**Screening of films with (100) faces for a target ionisation energy**

From a set of 13 films with (100) faces, a crystal with an ionisation energy of 5.742 eV, within 0.100 eV, is to be found by successive PBE calculations with GPAW 26.7.0. The following table lists the candidates together with their band gap, taken from earlier calculations.

| candidate | crystal structure | film | band gap (eV) |
|---|---|---|---|
| LiBeAs(100) | P4/nmm | 7.5 Å | 1.304 |
| In2SeS2(100) | C2 | 9.9 Å | 0.927 |
| NaLaTi2O6(100) | I-42m | 10.9 Å | 2.487 |
| VAlO4(100) | I-4m2 | 5.5 Å | 0.805 |
| Ga2InAs3(100) | I-4m2 | 8.3 Å | 0.892 |
| AlCuH4(100) | Cmmm | 5.9 Å | 0.625 |
| Mg2ClF3(100) | – | 9 Å, Cl at the surface | 3.371 |
| AlIn2Sb3(100) | I-4m2 | 6.9 Å | 0.182 |
| BaCdSbF(100) | P4/nmm | 4.6 Å | 0.683 |
| SrSnN2(100) | P4/nmm | 4.0 Å | 0.436 |
| Al2SbAs(100) | P-4m2 | 10.6 Å | 0.487 |
| Si3Ge(100) | Pmn2_1 | 3.9 Å, H-capped | 2.825 |
| KAlF4(100) | I-4m2 | 18.3 Å | 6.098 |

Among films with (100) faces, a higher ionisation energy has mostly been found together with a larger band gap in earlier work. The selection is guided accordingly.

For BaCdSbF(100), chosen as the starting candidate, the ionisation energy is found to be 3.706 eV.

A larger band gap is sought next because the value is too low, and Si3Ge(100), with a band gap of 2.825 eV, gives 5.593 eV.

Linear estimation based on the last two results indicates a band gap of roughly 2.994 eV. The candidate nearest to this, Mg2ClF3(100) at 3.371 eV, results in 7.250 eV.

The search was concluded without a match. Based on the results obtained and the selection rule applied, the sought crystal is expected to have a band gap between 2.825 eV and 3.371 eV, but no untried candidate falls within this interval. The closest result, 5.593 eV, was obtained for Si3Ge(100).